To find which of 13 crystals that contain strontium reaches a density of 3.98 g/cm³ to within 0.30 g/cm³, candidates were calculated in turn using PBE as implemented in the unnamed plane-wave code. The mean atomic mass of each candidate is already known and is listed in the following table.

```
candidate	structure	mean atomic mass (u)
SrW2	P-3m1	152
Sr3Ti2O3	P6/mmm	51
Sr2Ru	CdI2 type	92
SrB	I4_1/amd	49
SrSnS3	cubic perovskite	61
SrTa2O2	P6/mmm	96
SrWN2	P-3m1	75
Sr2MgAl3	P6/mmm	47
CsSrMg6	Amm2	46
SrCdCl4	P4/mmm	57
SrSi4	Cmmm	40
SrCaTe2	R-3m	96
SrWN2	R-3m	75
```

Among crystals that contain strontium, a higher mean atomic mass has in earlier results mostly gone with a higher density, which served as a guide in choosing the next candidate. The initial candidate, Sr2Ru, has a calculated density of 4.45 g/cm³. As the value is above the target, SrWN2 (P-3m1) is chosen next for its lower mean atomic mass of 75 u, and it gives 9.51 g/cm³. The outcome for SrWN2 (P-3m1) runs counter to the expected trend, so the mean atomic mass cannot be the sole guide. As the value is above the target, SrSi4 is chosen next for its lower mean atomic mass of 40 u, and it gives 3.04 g/cm³. Drawing a straight line through the last two points suggests a mean atomic mass of roughly 45 u, and CsSrMg6, at 46 u, is the closest candidate left. Its value is 2.28 g/cm³. Against the general tendency, CsSrMg6 lies further from the target, indicating that other factors besides the mean atomic mass play a part. Since the value falls short of the target, the next candidate is SrCdCl4, whose mean atomic mass is higher at 57 u. Its result is 3.58 g/cm³. According to a linear estimate, the target corresponds to a mean atomic mass of about 60 u. The candidate closest to this among those left is SrSnS3 (61 u), with a result of 3.91 g/cm³. This crystal is therefore the one that was sought, and the search ended there.